## Locating the biaxial strain in the (001) plane at which BaTiO3 (P4mm) attains a given maximum zone-centre phonon frequency without LO shift

At what biaxial strain in the (001) plane does the maximum zone-centre phonon frequency without LO shift of BaTiO3 (P4mm) reach 681.9 cm⁻¹, within 6.0 cm⁻¹? We answer this with PBE calculations in VASP. Runs are limited to -3.6, -2.4, -1.2 and 0 %, and no intermediate settings are available.

The initial calculation at 0 % yields 572.5 cm⁻¹. At the extreme setting used first, the value was too low. Settings on one side are therefore the only ones left, and −2.4 % was tried next. It gave 643.5 cm⁻¹.

Drawing a straight line through the two most recent points gives about −3.7 % for the target. The closest setting we can use is −3.6 %, and it yields 683.9 cm⁻¹. The deviation from the target is now within the tolerance. In all, three runs were made.